# Determination of the share of Y replaced by Lu at which YPtSb (half-Heusler) attains a target volume per atom

The share of Y replaced by Lu at which the volume per atom of YPtSb (half-Heusler) reaches 23.16 Å³, within 0.04 Å³, was sought by calculations at the PBEsol level with VASP. No runs can be carried out except at 0, 25, 50, 75 and 100 %.

Initially, 100 % was used, and 22.42 Å³ was obtained.

A value below the target was obtained in the first run, which used a setting at one end of the range. The search is therefore continued on the one remaining side, with 75 %. The result is 22.60 Å³.

The previous change proved too small. Proceeding in the same direction, a run at 50 % was carried out and yielded 22.79 Å³.

Drawing a straight line through the last two points yields about 1 % for the target. The next run was therefore performed at 0 %, giving 23.18 Å³.

The tolerance is met, and the search is concluded with four runs in total.